## Searching crystals of three elements for a given volume per atom

Out of 12 crystals of three elements, we want the one with a volume per atom of 17.595 Å³, give or take 0.600 Å³. Each candidate gets its own optB88-vdW run in SIESTA 5.4.2.

For each candidate we already know the mean atomic mass. Here it is:

| candidate | structure | mean atomic mass (u) |
|---|---|---|
| HfSO | P2_13 | 75.52 |
| CaZnO2 | I4_1/amd | 34.36 |
| Mg14AlSb | P-6m2 | 30.56 |
| ZrSnS4 | Imma | 56.36 |
| LuAlO3 | R32 | 49.99 |
| CoCuAu | P3m1 | 106.48 |
| AlGa2As3 | P3m1 | 65.20 |
| Sc2SnTe4 | I-4m2 | 102.72 |
| In4SbN3 | P3m1 | 77.88 |
| Hg2GeSe4 | I-4 | 112.81 |
| Hf3Te2Se4 | P3m1 | 122.95 |
| LaHO | Fddd | 51.97 |

We look at earlier results for crystals of three elements. Those with a higher mean atomic mass mostly show a larger volume per atom. So we choose with that in mind.

Let's begin with CaZnO2. We get 11.956 Å³. Too low. So next we want a higher mean atomic mass. That's ZrSnS4, at 56.36 u. It gives 24.094 Å³. The straight line through the last two results hits the target near 44.58 u in mean atomic mass. Of the crystals left, LuAlO3 is nearest, with 49.99 u. It comes out at 11.330 Å³. A linear estimate from the last two results says: mean atomic mass near 53.12 u. The nearest candidate left is LaHO, with 51.97 u. Result: 17.616 Å³. Good. This is the crystal we wanted.